I wanted one of 14 crystals of space group R3m with a minimum direct gap of 1.6 eV, within 0.1 eV. The candidates were calculated one by one with LAK in VASP 6.6.1. Structural relaxation was done separately, with PBEsol, before any of these values were calculated.

For each candidate, the mean atomic mass is already available:

| candidate | mean atomic mass (u) |
|---|---|
| Zn5SeS4 | 53.41 |
| Al4As3P | 45.46 |
| Ge5Te2Se2S | 80.84 |
| Al3Ga2Sb2As3 | 68.87 |
| Al2In5Sb7 | 105.74 |
| InAlN2 | 42.45 |
| AlInP2 | 50.94 |
| ScAgS2 | 54.24 |
| Y2ScAlN4 | 38.22 |
| Si7Ge2Sn | 46.06 |
| Sc2O3 | 27.58 |
| Si3Ge | 39.22 |
| Zn4CdS5 | 53.42 |
| Mg2Cd2HgS5 | 63.43 |

What helps here is that, in earlier results for crystals of space group R3m, a higher mean atomic mass has mostly come with a smaller minimum direct gap. So the mean atomic mass can guide which one to check. Starting with AlInP2, the calculated minimum direct gap is 2.7 eV. That's too high, so next is a crystal with a higher mean atomic mass: Al3Ga2Sb2As3, at 68.87 u. It gives 0.3 eV. A straight-line fit to the last two points suggests a mean atomic mass of about 59.16 u. That makes Mg2Cd2HgS5 (63.43 u) the best remaining pick, and it comes out at 1.6 eV. This one meets the target of 1.6 eV, so the search ends here after three runs.